The search concerns 12 films with (110) faces that contain nitrogen. The aim is to find one with a surface energy of 2.867 J/m² ± 0.070 J/m², calculating the candidates one at a time with PBE in CP2K. Earlier calculations give the mean nearest-neighbour distance for every candidate. The values are as follows.

```
candidate	crystal structure	film	mean nearest-neighbour distance (Å)
WMoN(110)	I4_1md	7.5 Å	2.02
ScInN2(110)	P4/mmm	6.8 Å	2.25
HfTiN2(110)	P4/mmm	8.7 Å	2.10
ZrTiN2(110)	P4/mmm	8.9 Å	2.13
LuTiN2(110)	P4/mmm	6.7 Å	2.16
V2N(110)	I4_1/amd	7.0 Å	1.92
BN(110)	zinc blende	9.0 Å	1.53
VN(110)	zinc blende	13.8 Å	1.88
Ti2CN(110)	P4/mmm	10.6 Å	2.08
ZrHfN2(110)	P4/mmm	6.9 Å	2.22
ZrN(110)	rock salt	8.1 Å	2.20
TiN(110)	rock salt	6.0 Å	2.01
```

The choice is guided by earlier results for films with (110) faces that contain nitrogen. In these, a larger mean nearest-neighbour distance mostly accompanies a lower surface energy.

The calculation for ZrN(110), the first candidate, yields 2.645 J/m². The result falls short of the target. The next candidate should have a smaller mean nearest-neighbour distance, and ZrTiN2(110), at 2.13 Å, is chosen. It yields 1.261 J/m². The result for ZrTiN2(110) moved away from the target, against the rule of thumb. The mean nearest-neighbour distance is evidently not all that counts. The search continues. Since the value is too low, the search moves to a smaller mean nearest-neighbour distance. VN(110), with 1.88 Å, gives 1.410 J/m². This is too low, so a crystal with a smaller mean nearest-neighbour distance is next: BN(110), with 1.53 Å. It gives 2.856 J/m². The target is reached with BN(110), at 2.856 J/m², after four runs.